Among 11 crystals of space group Cm that contain phosphorus, a crystal with a band gap of 0.41 eV is sought, with a tolerance of 0.06 eV. Each candidate is calculated in turn, using PBEsol in SIESTA 5.4.2. Each crystal structure had first been relaxed using r2SCAN. The candidates and their known mean atomic masses are listed below.

| candidate | mean atomic mass (u) |
|---|---|
| AlB3PN3 | 16.55 |
| Al4AsP3 | 34.47 |
| Nb2W2As3P5 | 77.76 |
| Nb3AsP2 | 69.26 |
| AlGa2As2P | 57.87 |
| Ga3SbAsP | 72.80 |
| GaIn3P4 | 67.26 |
| B3SbAsP | 43.35 |
| Cd2GeSnAsP3 | 73.00 |
| Al3GaP4 | 34.32 |
| GaB3P4 | 28.26 |

The choice of candidates rests on earlier results for crystals of space group Cm that contain phosphorus. In these, the band gap is mostly smaller where the mean atomic mass is higher.

The first candidate, B3SbAsP, gives 0.65 eV. Since the result is too high, AlGa2As2P is chosen next for its higher mean atomic mass of 57.87 u. It yields 1.39 eV. The result for AlGa2As2P moved away from the target, against the rule of thumb. The mean atomic mass is therefore not all that counts. Since the result is too high, Nb2W2As3P5 is chosen next for its higher mean atomic mass of 77.76 u. It yields 0.00 eV. Line through the last two results: mean atomic mass ≈ 71.89 u. Nearest candidate left is Ga3SbAsP at 72.80 u. It gives 0.41 eV. This crystal is therefore the one that was sought.